At which thickness of a film with (110) faces does the minimum direct gap of AgGaS2 (I-42d) come to 2.715 eV, to within 0.050 eV? This question is addressed through PBEsol calculations carried out in VASP 6.6.1. Only the settings 4, 6, 8 and 10 Å are open to calculation in the present work.

The initial run was made at 8 Å and produced 1.801 eV.
The value falls short of the target, but from one run it cannot be told which way to go. A second calculation at 4 Å was carried out for this reason and yielded 2.723 eV.
This lies within the tolerance of the target, and the search is concluded after two runs.